## Adjusting the maximum zone-centre phonon frequency without LO shift of SrBi2O6 (P-31m) by varying the biaxial strain in the (10-10) plane

In this example we ask at which biaxial strain in the (10-10) plane the maximum zone-centre phonon frequency without LO shift of SrBi2O6 (P-31m) reaches 553.1 cm⁻¹, within 0.1 cm⁻¹. We answer the question with calculations using PET-MAD-S 1.6 in UPET. The available settings are limited to 0, +1.5, +3 and +4.5 %, and the answer must be sought among these.

To begin with, we try 0 %, and the result is 574.5 cm⁻¹.

Since the first run sat at the edge of the available settings and its value was too high, the remaining settings all lie on one side. Of these, +1.5 % is tried next and gives 566.6 cm⁻¹.

A straight line through the last two results reaches the target at about +4.1 %. The nearest available setting is +4.5 %, which gives 553.1 cm⁻¹.

The result meets the target of 553.1 cm⁻¹ within the tolerance, and no further runs are needed.